### Adjusting biaxial strain in the (110) plane to reach a given mean nearest-neighbour distance in CdCu2SnTe4 (I-42m)

At which biaxial strain in the (110) plane does CdCu2SnTe4 (I-42m) have a mean nearest-neighbour distance of 2.623 Å, within 0.002 Å? This is determined with PBEsol calculations in GPAW. The available settings are limited to -2.4, -1.2, 0, +1.2 and +2.4 %. No other values can be run.

Run 1 is at −2.4 %: 2.590 Å. The value is too low. Since stretching a crystal usually moves its atoms apart, the next run uses −1.2 %, which gives 2.602 Å. A straight line through the last two runs reaches the target near +0.9 %. The nearest available setting, +1.2 %, gives 2.624 Å. With this result inside the tolerance, the search ends. It took three runs.